The goal is a lattice parameter a of 3.84 Å for GePb4C3 (P-4m2), within 0.01 Å. We change the pressure and calculate the lattice parameter a with r2SCAN, using VASP. You can run the calculation at 0, 2, 4 and 6 GPa, but at no other setting.

The first run is at 0 GPa. It gives 3.87 Å. The value so far is too high. Since pressure usually shortens the lattice parameters, we move to 4 GPa. It gives 3.81 Å.

A straight line through the last two runs reaches the target at about 2.0 GPa. The nearest available setting is 2 GPa. It gives 3.84 Å. We are close enough to 3.84 Å now, so we stop. In total we made three runs.